The question is at which biaxial strain in the (010) plane the volume per atom of La5SbN4 (C2/m) reaches 22.50 Å³, within 0.02 Å³. It is answered by calculations with PET-OMat-S in UPET 0.3.1. At settings other than -1.5, -1, -0.5 and 0 %, no runs could be done.

The first run, at 0 %, gives 22.77 Å³. The current result is too high, and stretching a crystal usually gives it more volume. This fixes the side on which the next setting is chosen. At -0.5 % the calculation gives 22.62 Å³.

A straight line through the last two runs reaches the target at about -0.90 %. The nearest available setting is -1 %, which gives 22.49 Å³. The deviation from the target is now within the tolerance, and the search is concluded.